# Finding a crystal with a target ionisation energy among films with (100) faces

The task is to find an ionisation energy of 6.652 eV, within 0.200 eV, among 8 films with (100) faces. Candidates are calculated one at a time using PBEsol in GPAW.

Earlier calculations give the mean nearest-neighbour distance of each candidate:

| candidate | crystal structure | film | mean nearest-neighbour distance (Å) |
|---|---|---|---|
| Pb6TeSe2S3(100) | C2/m | 19.2 Å | 2.8722 |
| NaAlSi(100) | P4/nmm | 4.1 Å | 2.5947 |
| HfGeO4(100) | Cmmm | 6.5 Å | 1.8913 |
| Mg2Ge3O8(100) | – | 10 Å, Mg at the surface | 1.8993 |
| KC(100) | Immm | 4.7 Å | 2.0741 |
| GaInS3(100) | C2/m | 8.0 Å | 2.3671 |
| Cd3Te2Se(100) | I-4m2 | 6.8 Å | 2.6828 |
| TiO2(100) | rutile | 9.2 Å | 1.8499 |

For films with (100) faces, earlier results link a larger mean nearest-neighbour distance to a lower ionisation energy in most cases. Candidates are picked with this in mind.

We begin with HfGeO4(100), which gives 8.117 eV.

The result exceeds the target. We move to a larger mean nearest-neighbour distance and take GaInS3(100) (2.3671 Å), which yields 6.772 eV.

That meets the target of 6.652 eV within the tolerance. The search ends here, after two runs.